Which biaxial strain in the (001) plane brings the density of Si2GeC (Pmn2_1) to 3.961 g/cm³, give or take 0.010 g/cm³? The calculations below, done with PET-MAD-S 1.6 in UPET, settle it. Keep in mind that calculations could only be done for -0.75, 0, +0.75 and +1.5 %.

I began at 0 % and got 3.937 g/cm³.

So far the result is too low, and stretching a crystal usually lowers its density. That points to −0.75 %, and running it gave 3.986 g/cm³.

The search ends without a match. Results for −0.75 % and 0 % bracket 3.961 g/cm³, yet both miss the tolerance. Of the two, 0 % is closer (3.937 g/cm³). A linear estimate puts the target at about −0.37 %.